To find which of 13 crystals that contain gallium comes within 0.100 eV of a band gap of 4.045 eV, I ran HSE06@PBE in GPAW 26.7.0 for one candidate at a time. Before these calculations, the structures were relaxed with r2SCAN, a different method.

The mean atomic mass of each candidate is already known and is listed below.

\begin{tabular}{lr}
\hline
candidate & mean atomic mass (u) \\
\hline
AlGa2As3 (Pm) & 65 \\
Ga3AlAs4 (P-43m) & 67 \\
AlGa2InAs4 (P-42m) & 73 \\
Ga6SbAs5 (P31m) & 76 \\
GaAlN2 (C2/m) & 31 \\
AlGaIn2O6 (Cm) & 42 \\
AlGa4As4P (Imm2) & 64 \\
MgGa2O4 (Imma) & 33 \\
MgZnGa4O8 (F-43m) & 35 \\
GaAlAs2 (P1) & 62 \\
Al5GaP4N2 (Cm) & 30 \\
Al3Ga2InAs6 (P31m) & 65 \\
GaAl3N4 (P-4m2) & 26 \\
\hline
\end{tabular}

Earlier results for crystals that contain gallium point to a rule that holds for most of them: a higher mean atomic mass goes with a smaller band gap. The candidates were picked on that basis.

For Ga3AlAs4, the first candidate, the result is 1.550 eV. The value is too low, so a lower mean atomic mass is needed. MgZnGa4O8, at 35 u, gives 4.636 eV. The last two results give a linear estimate of about 41 u for the mean atomic mass. Among the remaining candidates, AlGaIn2O6 is nearest at 42 u. It gives 3.380 eV. The search is finished without a match. Going by the results so far and the rule that guided the search, the mean atomic mass of the wanted crystal should lie between 35 u and 42 u, and none of the untried candidates lies in that range. The closest result was that of MgZnGa4O8, at 4.636 eV. This took three runs in total.